We look for a crystal among 11 crystals that contain titanium with a formation energy of −0.8697 eV/atom, to within 0.1000 eV/atom. Each candidate is calculated separately, using PBEsol in VASP.

Earlier calculations have already provided the volume per atom of these candidates. They are listed here.

```
candidate    structure  volume per atom (Å³)
TiAlIr4          F-43m                 15.62
TiAlCu            I4mm                 14.09
HfTi3Si4Ge4         C2                 15.14
Ba2TiSnO6       P4/mmm                 13.42
ZrHf2TiO8         Cmmm                 11.92
Ti2TaVS8          Cmm2                 18.68
TiAl2PbO6        I-42m                  9.99
Mg4HfTiSe8      P222_1                 23.80
KTiBiO4         P4/nmm                 13.80
TiGa3In2Sb6       Pmm2                 30.92
TiNbAlC          P-3m1                 13.99
```

In earlier results for crystals that contain titanium, the formation energy has mostly been higher where the volume per atom is larger, so the volume per atom serves as a guide for picking candidates.

We start with TiAlCu, which gives −0.2980 eV/atom.

Since the value is too high, we pick ZrHf2TiO8, whose volume per atom is smaller at 11.92 Å³. The calculation gives −3.4582 eV/atom.

A straight line through the last two results puts the target at a volume per atom of about 13.70 Å³. Of the candidates left, KTiBiO4 comes nearest (13.80 Å³), and it gives −2.2218 eV/atom.

Since the value is too low, we pick TiNbAlC, whose volume per atom is larger at 13.99 Å³. The calculation gives −0.6815 eV/atom.

The search ends here without a match. Judging from the results so far and the rule that guided the search, the crystal we want should have a volume per atom between 13.80 Å³ and 13.99 Å³, but none of the untried candidates falls in that range. The closest result was that of TiNbAlC, at −0.6815 eV/atom.